In this example, runs with MACE-MPA-0 in MACE 0.3.16 are made at different settings of pressure until the lattice parameter c of Ba3Ti2SnO9 (P4/mmm) lies within 0.02 Å of 12.07 Å. The admissible settings are 0, 4, 8 and 12 GPa, and no values between them are computed.

The first run, at 0 GPa, gives 12.20 Å. The current value is too high, and pressure usually shortens the lattice parameters. Accordingly, 4 GPa is chosen next. It gives 12.11 Å. The value moved toward the target without reaching it, so we continue to 8 GPa. The result is 12.02 Å. Neither 4 GPa nor 8 GPa gives a result within the tolerance, although these neighbouring settings bracket the target of 12.07 Å. Of the two, 4 GPa is closer, with 12.11 Å. Interpolating linearly between them gives about 5.8 GPa for the target.

For reference, the runs described so far are listed below in chronological order.

```
pressure (GPa)  c (Å)
0               12.20
4               12.11
8               12.02
```